The pressure at which the change in volume per atom of LaFeAsO (P4/nmm) reaches -9.84 % within 0.40 % is sought. It is determined by PBEsol calculations with SIESTA. Results can be obtained at 4, 8, 12 and 16 GPa and at no intermediate or additional settings.

At 12 GPa, a value of -9.04 % is obtained.

The value is too high. To find which way to go, a run at 16 GPa is made, giving -11.26 %.

The target of -9.84 % is bracketed by the adjacent settings 12 GPa and 16 GPa, neither of which is close enough. The best available result is therefore -9.04 %, from 12 GPa. A straight line between the two results reaches -9.84 % at approximately 13.4 GPa.